In this section, 12 films that contain titanium were searched for one with a density of states near the Fermi level of 0.36 states/eV per atom to within 0.02 states/eV per atom. The runs were made one after another with PBE in Quantum ESPRESSO. The table below lists the mean nearest-neighbour distance of the candidates, taken from earlier calculations.

```
candidate	crystal structure	film	mean nearest-neighbour distance (Å)
TiIrO4(010)	Cmmm	9.8 Å	1.9436
TiMo4(110)	I4/m	15.0 Å	2.6482
Ti2CN(11-20)	R-3m	7.6 Å	2.0600
TiNbP2(100)	Imm2	5.0 Å	2.4114
ZrTi2N3(110)	I4/mmm	6.6 Å	2.0831
ZrTiSi4(110)	F222	6.4 Å	2.5068
Hf2TiN3(001)	Immm	18.9 Å	2.1822
TiPdGe(10-10)	P-62m	15.4 Å	2.5717
TiMo(100)	Cmmm	11.1 Å	2.6240
Ti2CrN3(010)	Immm	8.4 Å	2.0428
HfTi2N3(110)	I4/mmm	8.7 Å	2.0793
TiAl2Cu(100)	Imm2	6.8 Å	2.6200
```

For films that contain titanium, earlier work had found that the density of states near the Fermi level tended to be higher when the mean nearest-neighbour distance was larger. This served as a guide in choosing candidates. The search began with TiAl2Cu(100), which gave 0.98 states/eV per atom. Too high a value led to Ti2CN(11-20), whose mean nearest-neighbour distance of 2.0600 Å was smaller. The calculation gave 0.35 states/eV per atom. It was thus the crystal that had been looked for, with a result matching the target of 0.36 states/eV per atom.